I tried to determine the biaxial strain in the (001) plane at which SrSe (rock salt) reaches an in-plane stress of 1.7 GPa, allowing a deviation of 0.4 GPa. All runs were done with optB88-vdW in CP2K. My calculations are limited to the settings -3, -1.5, +1.5 and +3 %.

I began with a run at +3 %, which gave 2.8 GPa.
The value so far was too high. Since more stretching needs more tensile stress, I moved to -1.5 %, which gave -1.9 GPa.
A straight line through the last two runs reaches the target at about +1.9 %. The nearest setting I could use was +1.5 %, and it gave 1.6 GPa.
The result is within the tolerance, which ended the search after three runs.